Calculations with PBEsol in Quantum ESPRESSO 7.5 were used to determine at which pressure the volume per atom of Li2TaNbO6 (Fm-3m) came to 11.99 Å³, within 0.03 Å³. Only the settings 0, 2.5, 5, 7.5 and 10 GPa were available for the runs.

Starting at 10 GPa, the first result was 11.59 Å³.

The result up to this point had been too low. As pressure lowers the volume per atom, 7.5 GPa lay on the side that should correct this, and it gave 11.71 Å³.

A linear estimate from the last two runs put the target at about 1.7 GPa, so the next run was made at the nearest available setting, 2.5 GPa. It gave 11.98 Å³.

This met the target within the tolerance, which concluded the search.